Which of 10 crystals of three elements has an effective electron mass of 0.41 mₑ, to within 0.02 mₑ? To answer this, candidates are calculated one after another with r2SCAN+rVV10+SOC in the unnamed plane-wave code.

Values of the band gap from earlier calculations are listed below for all candidates.

| candidate | band gap (eV) |
|---|---|
| ScInS2 (P6_3/mmc) | 0.6 |
| LaIn2N3 (P-3m1) | 0.8 |
| AlGa2N3 (Imm2) | 3.0 |
| ZnSnSe2 (P-6m2) | 0.4 |
| Hg3PbSe4 (P-43m) | 0.4 |
| CaSiF6 (Fm-3m) | 8.2 |
| RbAsF6 (R-3) | 6.7 |
| PbSb2O6 (P-31m) | 2.4 |
| CsAsF6 (R-3) | 6.8 |
| TlAsF6 (R-3) | 5.1 |

Among crystals of three elements, a larger band gap has in earlier results mostly gone with a larger effective electron mass, and the selection is guided accordingly. The first candidate is RbAsF6, with a calculated effective electron mass of 0.85 mₑ. The value is above the target. A smaller band gap is therefore sought, and PbSb2O6 (2.4 eV) is calculated next, giving 0.41 mₑ. Accordingly, this is the crystal sought, and the search is concluded.